Maximum zone-centre phonon frequency without LO shift screening across crystals of space group R3m

Calculations with PET-OMat-S in UPET 0.3.1, done one candidate at a time, were used to find which of 12 crystals of space group R3m has a maximum zone-centre phonon frequency without LO shift of 289.68 cm⁻¹, within 30.00 cm⁻¹.

The table lists the bulk modulus for each candidate, from previous calculations.

| candidate | bulk modulus (GPa) |
|---|---|
| HfTiN2 | 189 |
| Be2Cd5S7 | 58 |
| Si5Ge3Sn3C5 | 102 |
| InBPN | 122 |
| Ni2Cu4Pt | 175 |
| Al2Ga2InSb5 | 43 |
| MgZnTeSe | 43 |
| GeSn4Te4S | 28 |
| Al2Co2Cu3 | 133 |
| VGa3O7 | 128 |
| ZnCd4Te4Se | 37 |
| Al2B3Sb5 | 66 |

For crystals of space group R3m, previous results show a trend: higher bulk modulus, mostly higher maximum zone-centre phonon frequency without LO shift. The choice of candidates follows it.

1. I started with Al2Co2Cu3. Result: 323.97 cm⁻¹.
2. Above target, so the next candidate has a lower bulk modulus: VGa3O7 at 128 GPa. It gives 960.71 cm⁻¹.
3. VGa3O7 breaks the expected trend, which shows that bulk modulus does not account for everything. Since the value is too high, a lower bulk modulus is needed. GeSn4Te4S, with 28 GPa, gives 195.62 cm⁻¹.
4. Below target, so the next candidate has a higher bulk modulus: Al2Ga2InSb5 at 43 GPa. It gives 309.97 cm⁻¹.

This crystal meets the target within the tolerance. Total: four runs.